Searching crystals that contain boron for one with a wanted bulk modulus

To find, among 14 crystals that contain boron, the one with a bulk modulus of 265.1 GPa, within 8.0 GPa, I calculated the candidates one by one using PBE in Quantum ESPRESSO.

From earlier calculations, the formation energy of each candidate is already known, as the table below shows.

```
candidate  structure  formation energy (eV/atom)
B4PN3          P-43m                       -0.53
InB3N4         P-43m                       -0.16
B4PN3             Cm                       -0.58
InBP2          P-4m2                        0.06
B4P3N          P-43m                       -0.28
B2AsN          P-4m2                        0.12
VB         rock salt                       -0.43
Al3BAs2P2       Pmm2                       -0.30
B3PN2          I-4m2                       -0.49
BN          wurtzite                       -1.19
Al2B3As5          C2                       -0.06
Sc3InB         Pm-3m                       -0.40
InBN2          P-4m2                        0.07
B2PN             R3m                       -0.26
```

Since earlier results for crystals that contain boron show that a higher formation energy mostly comes with a lower bulk modulus, I let this guide the choice. My first choice was InBP2, and its bulk modulus turned out to be 92.5 GPa. To bring the value up, the next candidate needed a lower formation energy, so I took B4PN3 (Cm) (-0.58 eV/atom), which gave 276.9 GPa. A linear estimate from the last two results gives a formation energy of roughly -0.54 eV/atom, so I took B4PN3 (P-43m), the nearest of those left at -0.53 eV/atom, and got 276.1 GPa. Being too high, the result pointed to a crystal with a higher formation energy. That was B3PN2, at -0.49 eV/atom, with a result of 261.6 GPa. That makes this crystal the one being looked for, and the search stops here.